At which strain along [001] under uniaxial stress does AlRu (CsCl type) have a mean nearest-neighbour distance of 2.5700 Å, within 0.0004 Å? To find out, we run PET-OMAD-S calculations in UPET at several settings. Calculations are available only at -3.6, -2.4, -1.2 and 0 %, so the answer has to be chosen from among these settings.

Starting at 0 %, the result is 2.5757 Å.

As the value we have is too high, we use the fact that stretching a crystal usually moves its atoms apart to decide where to go next. This points to -1.2 %, for which the calculation gives 2.5727 Å.

Drawing a straight line through the last two results, we expect the target near -2.3 %. We therefore run at -2.4 %, the closest available setting, and obtain 2.5699 Å.

Since this lies within the tolerance of the target value, we stop here, having made three runs in total.